# TaNb2C3 (P-3m1): finding the biaxial strain in the (0001) plane that gives the wanted in-plane stress

Here we look for a biaxial strain in the (0001) plane that brings the in-plane stress of TaNb2C3 (P-3m1) to -5.636 GPa. The tolerance is 1.000 GPa. The runs use PBE in GPAW. Keep the available settings in mind. They are -1.6, -0.8, +0.8 and +1.6 %, and nothing in between.

We start at +0.8 %. The result is 4.638 GPa. The last value was too high. Since more stretching needs more tensile stress, the right move is toward -1.6 %. The result there is -10.221 GPa.

A straight line through the last two runs reaches the target at about -0.86 %. The nearest available setting is -0.8 %. It gives -5.006 GPa. This is close enough to the target of -5.636 GPa, and we stop after three runs.

Below is a list of every run just described, kept in the order they were carried out.

```
strain (%)  in-plane stress (GPa)
0.8                         4.638
-1.6                      -10.221
-0.8                       -5.006
```